I wanted to find the biaxial strain in the (001) plane at which the band gap of Sc2FeBiO6 (Cm) reaches 1.121 eV, within 0.009 eV, using PBEsol calculations in GPAW. Only the settings -2, -1, 0, +1 and +2 % are open to me for calculations.

At 0 %, the first result was 1.102 eV.
The value is below the target. To find the direction, I tried +2 %, which gave 1.015 eV.
The last step went the wrong way, so I ran −2 %, on the other side. It gave 1.191 eV.
I chose −1 %, which lies between −2 % and 0 %, because the target falls between their results. It gave 1.148 eV.
I found no setting that gives 1.121 eV within the tolerance. The settings −1 % and 0 % are adjacent, and their results lie on either side of the target without reaching it. Of the two, 0 % comes closest with 1.102 eV. Interpolating linearly, the target would be reached at about −0.4 %.